This section records a search among 11 crystals that contain gallium for one with a band gap of 1.20 eV, within 0.07 eV. Each candidate was calculated in turn with PBE in GPAW. The crystal structures come from an earlier relaxation with PBEsol. The known mean atomic mass of the candidates is as follows.

| candidate | mean atomic mass (u) |
|---|---|
| GaIn2Te3 (P-3m1) | 114 |
| Ga2Se3 (P6_122) | 75 |
| AlGa3In2P6 (Cm) | 54 |
| YGa4BN6 (P3m1) | 39 |
| Sc2Al2GaInN6 (C2) | 34 |
| Al2GaCu2 (P3m1) | 50 |
| GaAlSb2 (Cm) | 85 |
| YGaTe2H2 (Pmm2) | 69 |
| AlGaIn2N4 (Cm) | 48 |
| Al2Ga3N5 (Imm2) | 33 |
| GaP (R-3m) | 50 |

I relied on a trend seen in earlier results for crystals that contain gallium: where the mean atomic mass is higher, the band gap mostly falls. The first candidate is GaIn2Te3, and its band gap comes out as 0.00 eV. The result lies below the target, so the next candidate was Ga2Se3, with a lower mean atomic mass of 75 u. Its result is 1.21 eV. This crystal meets the target of 1.20 eV, and I ended the search here.